Which of 12 crystals that contain tellurium has a Debye temperature of 167 K, to within 8 K? We calculate the Debye temperature for one candidate at a time, using HSE06 in the unnamed code. Each candidate is listed below together with its mean atomic mass, which is known beforehand.

```
candidate,mean atomic mass (u)
BeCu3Te4 (P-43m),88.76
Mg2Cd3Te5 (I-4m2),102.38
Zr2TeSe (Amm2),97.25
ZnTe (R3m),96.49
TeSeO6 (R-3),37.82
Zn2AlAuTe4 (I-42m),108.14
ZnAl2Te4 (P-42m),89.96
Mg6Te5Se (C2/m),71.90
Zn3Be3Te4Se2 (P1),74.29
Ga2CuAgTeSe3 (P1),84.42
Zn3Be3TeSe5 (Cm),62.14
MgTe (rock salt),75.95
```

For crystals that contain tellurium, earlier results indicate that mean atomic mass and Debye temperature mostly run against each other. A higher mean atomic mass tends to mean a smaller value of Debye temperature, and we let this steer the search.

Beginning with MgTe, we find 293 K. This is too high, so we turn to a crystal with a higher mean atomic mass: ZnAl2Te4, whose mean atomic mass is 89.96 u. It gives 226 K. A straight line through the last two results puts the target at a mean atomic mass of about 102.30 u. Of the candidates left, Mg2Cd3Te5 comes nearest with 102.38 u, and it gives 174 K. This crystal is therefore the one we were looking for.